# Locating the biaxial strain in the (100) plane at which H3Se2C4NO (P-1) attains a required volume per atom

We sought the biaxial strain in the (100) plane at which the volume per atom of H3Se2C4NO (P-1) reaches 13.20 Å³, within 0.01 Å³, using r2SCAN+D3(BJ) calculations in the unnamed plane-wave code. Runs are available at -0.8, 0, +0.8 and +1.6 % and at no other settings.

Starting at 0 %, we obtain 13.11 Å³. The current value is too low. As stretching a crystal usually gives it more volume, the appropriate next setting is +0.8 %, and this yields 13.19 Å³. As this falls within the tolerance, the search stops, having taken two runs in total.